Which of 14 crystals that contain magnesium has a formation energy of −0.7651 eV/atom, within 0.0600 eV/atom? I calculate the formation energy with PBE in the unnamed plane-wave code, one candidate at a time. I list below the volume per atom of each candidate, as known from earlier calculations.

```
candidate,volume per atom (Å³)
MgSnN2 (P3m1),14.5
Mg2ZnGeO4 (Amm2),13.9
Mg5TeSe3S (Imm2),27.5
Mg5ZnSe6 (R3),26.4
MgZn4CoO6 (P3m1),12.2
Ca2MgGe2Pb (P-4m2),28.5
MgZn3Cd2Hg2Se8 (Cm),27.1
La6MgIn (Cm),33.8
LaMg (CsCl type),31.2
Mg4Se3S (R3m),25.9
Mg2ZrHfO6 (P4/mmm),13.7
MgAl2As2 (R-3m),21.9
Mg2Hg2TeSe3 (P3m1),30.5
MgMnSe2 (Fd-3m),20.5
```

I chose candidates with this in mind: among crystals that contain magnesium, earlier results show that the formation energy is mostly higher where the volume per atom is larger.

Starting with Ca2MgGe2Pb, I obtain a formation energy of −0.2771 eV/atom. The result is too high. I move to a smaller volume per atom and try MgAl2As2 (21.9 Å³), which gives −0.3651 eV/atom. To bring the value down, I pick MgMnSe2, with a smaller volume per atom (20.5 Å³), and get −0.7955 eV/atom. This crystal meets the target of −0.7651 eV/atom, which ends the search.